This section searches 13 crystals that contain phosphorus for a formation energy of -0.4013 eV/atom, within 0.0300 eV/atom. Each candidate is calculated in turn with PBEsol in Quantum ESPRESSO.

The table below lists the known mean atomic mass of each candidate.

| candidate | mean atomic mass (u) |
|---|---|
| Al2In5Sb2P5 (R3m) | 73.3 |
| CdSiAsP (I2_12_12_1) | 61.6 |
| Ga2In4As3P3 (P1) | 76.4 |
| GaIn2P3 (I-4m2) | 65.4 |
| Al2BAsP2 (I-4m2) | 33.6 |
| AlGa2In5Sb5P3 (Pm) | 90.1 |
| In4CdP4S (R3m) | 72.8 |
| Ca3PCl3 (Pm-3m) | 36.8 |
| KTiPI (R3m) | 61.2 |
| Si3Pb3P8 (P-6) | 68.1 |
| Al2Ga5As4P3 (R3m) | 56.8 |
| Ga4SbAs2P (Cm) | 72.7 |
| Al2InP3 (I-4m2) | 43.6 |

The choice of candidates is guided by earlier results. For crystals that contain phosphorus, those with a higher mean atomic mass mostly have a higher formation energy. The first run is for CdSiAsP. It gives -0.1429 eV/atom. This is above the target. The next crystal is Al2Ga5As4P3, whose mean atomic mass of 56.8 u is lower. It gives -0.3860 eV/atom. The result matches the target of -0.4013 eV/atom within the tolerance. The search ends with this crystal.